Matching a wanted mean nearest-neighbour distance within crystals that contain lithium

Among 11 crystals that contain lithium, we seek one whose mean nearest-neighbour distance equals 2.52 Å within 0.03 Å, evaluating the candidates one after another with PBEsol in VASP 6.6.1.

The following table collects the mean atomic mass, which is known in advance for all candidates.

```
candidate             mean atomic mass (u)
LiAgO (P4/mmm)                       43.60
Li2NbSbO6 (P4/m)                     32.45
Li2ZnGe (F-43m)                      37.97
SrLi2TaNbO7 (P4/nmm)                 40.61
LiInSe2 (P3m1)                       69.93
Li4HCl3 (Pm-3m)                      16.89
Li5Cl2F3 (R-3m)                      16.26
LiVTe2 (R-3m)                        78.27
LiAgBi2O6 (R32)                      62.88
LiLaCu4Ge4 (P4mm)                    69.06
Li3NbTe4 (P-43m)                     78.02
```

Previous results for crystals that contain lithium suggest that their mean nearest-neighbour distance mostly rises with the mean atomic mass, being larger where the mean atomic mass is higher. This relation guided which candidates were tried.

We begin with Li4HCl3, which gives 2.46 Å.

This is too low, so a crystal with a higher mean atomic mass comes next: Li2NbSbO6, whose mean atomic mass is 32.45 u. It gives 2.04 Å.

With Li2NbSbO6, the result moves away from the target despite the rule of thumb, so the mean atomic mass is not the only factor. The search goes on. To raise the result, we choose a crystal with a higher mean atomic mass, LiLaCu4Ge4 at 69.06 u, which gives 2.53 Å.

With 2.53 Å, LiLaCu4Ge4 meets the target of 2.52 Å, and the search ends after three runs.